### A hunt through crystals that contain indium for a given band gap

This search runs through 12 crystals that contain indium, one PBE calculation in SIESTA 5.4.2 at a time, until a band gap of 0.8 eV, within 0.1 eV, turns up.

The following table collects the formation energy of each candidate, as known from earlier calculations.

```
candidate          structure  formation energy (eV/atom)
Ga2InN3                   Cm                       −0.34
GaInSbAs                P3m1                       −0.19
Al3InN4                 Pmmm                       −0.83
Al2GaIn3Sb3As3            Cm                       −0.17
GaInP2                  Aem2                       −0.31
Ga5In3N8                P3m1                       −0.30
KInCu           half-Heusler                        0.37
GaIn7                   Cmmm                        0.01
ScAlIn4N6                 Cm                       −0.56
Al2Ga3InN6                Cm                       −0.77
Ga3InSb2As2             Amm2                       −0.20
ScGa2InN4                 Pm                       −0.75
```

Earlier results for crystals that contain indium show that those with a higher formation energy mostly have a smaller band gap. This trend guides the choice of candidates.

For Al2Ga3InN6, the first candidate, the calculation returns 1.7 eV.

To bring the value down, we try Ga2InN3, with a formation energy of −0.34 eV/atom, which is higher. It returns 0.6 eV.

Since the value lies below the target, we choose ScAlIn4N6 for its lower formation energy, −0.56 eV/atom. Its result is 0.8 eV.

With that, the search finds its crystal and ends.